Which of the crystals that contain oxygen has the wanted elastic constant C12

This search goes through 10 crystals that contain oxygen to find one whose elastic constant C12 is 118.6 GPa, within 4.0 GPa. Candidates are run one at a time with r2SCAN in the unnamed code.

Earlier calculations give the volume per atom of each candidate, listed in the table below.

```
candidate             volume per atom (Å³)
Ga2CdO4 (I-4)                         14.3
Sr2HfPbO6 (Fm-3m)                     14.5
BaSr2MgGe2O8 (P-3m1)                  13.9
Sc2AlBiO6 (R3)                        11.9
Sr3Ti2RuO9 (P-3m1)                    12.0
OsO3 (ReO3 type)                      13.0
Ca2Ti2O5 (P4/mmm)                     12.1
CaSnO2 (P4mm)                         17.8
Sr2HfGeO6 (Fm-3m)                     12.3
RuO2 (Pa-3)                            9.4
```

Among crystals that contain oxygen, a larger volume per atom has mostly gone with a lower elastic constant C12 in earlier results, and the search uses this to choose the next candidate.

We start with Sr2HfPbO6, which gives 83.0 GPa. The result is below the target. We move to a crystal with a smaller volume per atom, OsO3 at 13.0 Å³, and obtain 74.3 GPa. Against the rule of thumb, OsO3 takes us further from the target. Clearly other factors matter besides the volume per atom, so the search continues. Since the value is too low, we pick Sc2AlBiO6, whose volume per atom is smaller at 11.9 Å³. The calculation gives 149.8 GPa. From a straight line through the last two points, the target should lie near a volume per atom of 12.4 Å³. Among the remaining candidates, Sr2HfGeO6 (12.3 Å³) is closest, and it yields 111.4 GPa. The target lies above this result, so the search continues with Sr3Ti2RuO9, which has a smaller volume per atom of 12.0 Å³. It yields 119.0 GPa. That settles it after five runs: this crystal is the one we were looking for.